For SiGeSnPb (Pmm2), we look for the biaxial strain in the (001) plane at which the volume per atom comes to 30.0 Å³, within 0.1 Å³. Each run is a calculation with PBEsol in VASP. Calculations are available only at the following settings: -3, -1.5, 0, +1.5 and +3 %.

The search begins at 0 %, where the result is 29.1 Å³. The value so far is too low. Since stretching a crystal usually gives it more volume, the next setting should lie on the side this indicates, so we try +3 %. It gives 30.0 Å³. With this, the target of 30.0 Å³ is met within the tolerance, and the search is complete.